The search seeks, among 12 crystals of space group P4/mmm, one with a volume per atom of 14.386 Å³ to within 0.200 Å³, calculating each candidate in turn with MACE-MPA-0 in MACE 0.3.16.

For each candidate the mean atomic mass is known beforehand:

```
candidate   mean atomic mass (u)
Zr2TaAlW4                 140.72
Sr2MnCoO5                  41.01
CoNiSn4                    98.74
HgPd                      153.50
Al4Co2NiRh                 48.42
MoSiGe                     65.55
Ba3ZrRu2O9                 56.62
LaV2AgO6                   44.47
Rb2TaNbO6                  54.08
KScZr2O6                   36.25
HfTi2Ge3O9                 42.41
Ba2CaHf3O9                 66.28
```

For crystals of space group P4/mmm, earlier results indicate that the volume per atom mostly rises with the mean atomic mass: a higher mean atomic mass usually means a larger volume per atom. This informs the selection.

The first calculation, of KScZr2O6, yields 14.099 Å³. Too low, so the search turns to a higher mean atomic mass, choosing Sr2MnCoO5 (41.01 u), which gives 13.102 Å³. Contrary to the rule of thumb, Sr2MnCoO5 departs further from the target, showing that mean atomic mass does not decide alone. Since the value is too low, Ba3ZrRu2O9 follows, with its higher mean atomic mass of 56.62 u. The result is 14.140 Å³. From the last two results, a linear estimate gives a mean atomic mass of about 60.32 u. The closest candidate left is MoSiGe (65.55 u), which gives 14.560 Å³. It is thus the crystal sought, found after four runs.